# Searching sheets that contain selenium for a specified electron affinity

Among 13 sheets that contain selenium, one with an electron affinity of 3.91 eV to within 0.05 eV is sought. Candidates are calculated one after another, using PBE+D3(BJ) in the unnamed plane-wave code.

The mean nearest-neighbour distance of each candidate is known from earlier calculations and is listed below.

| candidate | form | mean nearest-neighbour distance (Å) |
|---|---|---|
| SnSe2 | 3 layers | 2.729 |
| Al2SeS | 2 layers | 2.383 |
| Bi2Se3 | 3 layers | 2.903 |
| Ga3Te2Se | single layer | 2.520 |
| ZnCd3Se4 | 3 layers | 2.622 |
| GaSe | parallel, Se over Se | 2.460 |
| Sb2TeSeS | 3 layers | 2.792 |
| Bi2TeSe2 | 2 layers | 2.944 |
| Hf4PtSe2S8 | single layer | 2.516 |
| Bi2Sb2Te3Se3 | 2 layers | 2.901 |
| In2SeS | single layer | 2.569 |
| Zr2HfSe6 | 4 layers | 2.673 |
| MoSe2 | 2 layers | 2.528 |

Earlier results show that for sheets that contain selenium the electron affinity is mostly larger when the mean nearest-neighbour distance is larger. The choice of candidates follows this trend.

1. The first candidate is Bi2TeSe2, with a calculated electron affinity of 4.78 eV.
2. The result is too high. The next candidate therefore has a smaller mean nearest-neighbour distance: Zr2HfSe6, at 2.673 Å, which gives 5.23 eV.
3. Contrary to expectation from the mean nearest-neighbour distance, the result for Zr2HfSe6 is further from the target. The search proceeds with the remaining candidates. With the value too high, the next choice is GaSe, whose mean nearest-neighbour distance of 2.460 Å is smaller. The calculation gives 3.90 eV.

The value is within the tolerance of the target, so this is the crystal that was looked for, and three runs were needed.